I ran MACE-MPA-0 in MACE 0.3.16 to find the biaxial strain in the (001) plane at which Ti2Nb5 (C2/m) reaches an in-plane stress of -0.89 GPa. The tolerance was 0.20 GPa. The settings available to me are -2, -1, +1 and +2 %, and nothing in between.

I started at -2 %. That gives -1.90 GPa.

Right now the value is too low. Since more stretching needs more tensile stress, I moved to +1 %. The value there is 0.89 GPa.

A linear estimate through the last two runs points to about -0.9 %. -1 % is the nearest setting available, and it gives -0.88 GPa.

This is close enough to -0.89 GPa. The search ends after three runs.